At which pressure does the mean nearest-neighbour distance of Lu (hcp) reach 3.34 Å, within 0.01 Å? We answer this with r2SCAN calculations in the unnamed code. The choice is limited to 0, 2, 4 and 8 GPa, the only settings at which runs can be made.

The search begins at 4 GPa, which gives 3.30 Å.

The value is too low. Since pressure usually brings the atoms closer together, the next setting to try is 2 GPa, which gives 3.34 Å. This meets the target within the tolerance, and the search ends.